# Finding the biaxial strain in the (001) plane that sets the mean nearest-neighbour distance of NbWCN (Pmma)

For NbWCN (Pmma), the mean nearest-neighbour distance should be 2.1536 Å, within 0.0010 Å. Which biaxial strain in the (001) plane gives this? PET-OMAD-S calculations in UPET are used to find out. The available settings are -4.5, -3, -1.5 and 0 %, and no others.

At 0 %, the first run gives 2.1583 Å. The value so far is too high. We know that stretching a crystal usually moves its atoms apart. So the next setting is -1.5 %. It gives 2.1534 Å. This is within the tolerance. The search ends.